We search 14 crystals of three elements for one with a maximum zone-centre phonon frequency without LO shift of 181 cm⁻¹ within 40 cm⁻¹, calculating maximum zone-centre phonon frequency without LO shift with r2SCAN in the unnamed code for one candidate at a time.

The mean nearest-neighbour distance of the candidates, known from previous calculations, is listed below.

```
candidate  structure  mean nearest-neighbour distance (Å)
Ga5CuSe8       F-43m                                 2.46
LiYS2          I-42d                                 2.53
Ta2Al5Rh      P4/mmm                                 2.72
Al3InAs4        Pmm2                                 2.48
SnPb6Se7        R-3m                                 3.07
NaLuS2          R-3m                                 2.74
BaWO4         I4_1/a                                 1.94
CdCO3           R-3c                                 1.49
NbAlO4           P-1                                 1.79
TaAl6W        P4/mmm                                 2.70
Na2SO4          Fddd                                 1.72
Na3CuI4        P-43m                                 2.80
Al5SbAs4        Imm2                                 2.48
Nb4Se3S        P-6m2                                 2.55
```

Previous results for crystals of three elements establish a tendency for the maximum zone-centre phonon frequency without LO shift to be lower where the mean nearest-neighbour distance is larger. The search makes use of this. The first candidate, CdCO3, gives a maximum zone-centre phonon frequency without LO shift of 1404 cm⁻¹. The next candidate, Na3CuI4, has a larger mean nearest-neighbour distance of 2.80 Å, chosen because the last result was too high. Its result is 164 cm⁻¹. The crystal therefore matches the target of 181 cm⁻¹ within tolerance, after two runs.